Worked exercise: from a list of 14 crystals of space group I-4m2, identify one with a maximum zone-centre phonon frequency without LO shift of 710 cm⁻¹, give or take 20 cm⁻¹. The calculations use PET-OMAD-S in UPET and are done one by one.

The table below gives the bulk modulus of each candidate, taken from earlier calculations.

```
candidate  bulk modulus (GPa)
In3P2N                     82
GaIn2AsP2                  65
W2Si3C5                   229
AlGa2P3                    80
Ge4SnPb                    49
ScSnSe2I                   40
In3As2N                    71
InB2P3                    116
Ga3BiP2                    62
Ga3BiN2                    87
Al3AsP2                    78
Zn4BeTe5                   50
Ga3BiAs2                   55
Al5As2P3                   77
```

Among crystals of space group I-4m2, a higher bulk modulus has mostly gone with a higher maximum zone-centre phonon frequency without LO shift in earlier results, and this guides which candidate to try. Take In3As2N first. Its calculated maximum zone-centre phonon frequency without LO shift is 383 cm⁻¹. Too low, so a higher bulk modulus is wanted. We take Ga3BiN2 (87 GPa), which yields 636 cm⁻¹. The target has not been reached, and so the next choice is InB2P3, with a higher bulk modulus (116 GPa). This gives 699 cm⁻¹. This is the crystal we were looking for, so the search ends here.